This section seeks the pressure that brings the density of Al2CuIr (P4/mmm) to 9.9 g/cm³, within 0.1 g/cm³. The calculations are done with PBE in Quantum ESPRESSO. Within this work, runs are possible at 0, 2, 4 and 8 GPa and at no other settings.

First, 4 GPa is tried, giving 9.7 g/cm³. It is known that pressure raises the density. With the present value too low, the next run therefore uses 8 GPa, which yields 9.9 g/cm³. This is within the tolerance, so the search ends here.